# Finding a crystal with a chosen band gap among crystals that contain boron

We search 8 crystals that contain boron for a band gap of 4.416 eV. The tolerance is 0.200 eV. Candidates are calculated one at a time with GLLB-SC in GPAW. These calculations use structures that were relaxed with r2SCAN+D3(BJ). The candidates and their known mean atomic mass:

\begin{tabular}{lrr}
\hline
candidate & structure & mean atomic mass (u) \\
\hline
B4PN3 & R-3m & 14.53 \\
AlBN2 & Pmm2 & 16.45 \\
AlB7N8 & P-6m2 & 13.42 \\
BPS4 & I222 & 28.34 \\
AlB6N7 & Fmm2 & 13.56 \\
AlB7N8 & Cm & 13.42 \\
B2PN & P-6m2 & 16.65 \\
AlBAs2 & Pmm2 & 46.91 \\
\hline
\end{tabular}

For crystals that contain boron, mean atomic mass and band gap tend to move in opposite directions. A higher mean atomic mass mostly means a smaller band gap. This trend steers the search. The search begins with BPS4, which gives 3.660 eV. The last result is too low. So the next candidate has a lower mean atomic mass: AlBN2, at 16.45 u. It gives 4.590 eV. This is the crystal we were looking for. Its result matches the target, 4.416 eV.